Which of 9 point defects in crystals that contain niobium has a change in volume per atom of −0.870 %, to within 0.100 %? The change in volume per atom is calculated for one candidate at a time, with PBE+D3(BJ) in VASP.

Earlier calculations give the distance to the site's neighbours of each candidate, as listed in the table below.

```
candidate,crystal structure,defect,mean distance to neighbours (Å)
NbWSe4,P-6m2,"Mo-doped, cell of 24 atoms",2.546
NbMoS4,P-6m2,"Al-doped, cell of 24 atoms",2.436
TiNbMo2S8,P3m1,"Sb-doped, cell of 36 atoms",2.610
KNbCl6,P2_1,"Hf-doped, cell of 32 atoms",2.444
Nb2Se3S,P3m1,"As-doped, cell of 24 atoms",2.562
NbSn3Se2S6,P-3m1,"I-doped, cell of 36 atoms",3.041
NbSnSe2S2,P2/m,"P-doped, cell of 24 atoms",2.579
NbW2MoSe8,P3m1,"N-doped, cell of 36 atoms",2.012
NbMo3S8,Pmm2,"Bi-doped, cell of 24 atoms",2.638
```

In earlier results for point defects in crystals that contain niobium, crystals with a larger distance to the site's neighbours have usually had a larger change in volume per atom. The search makes use of this trend.

The first candidate is Mo-doped NbWSe4, whose change in volume per atom comes out at −0.050 %. This is too high, so the next candidate should have a smaller distance to the site's neighbours: Al-doped NbMoS4, with 2.436 Å. It gives 0.197 %. Contrary to the rule of thumb, Al-doped NbMoS4 takes us further from the target. Clearly the distance to the site's neighbours does not decide everything, but we carry on. Since the value is too high, we try N-doped NbW2MoSe8, whose distance to the site's neighbours is smaller at 2.012 Å. The result is −0.873 %. That matches the target of −0.870 % within the tolerance, and the search is complete after three runs.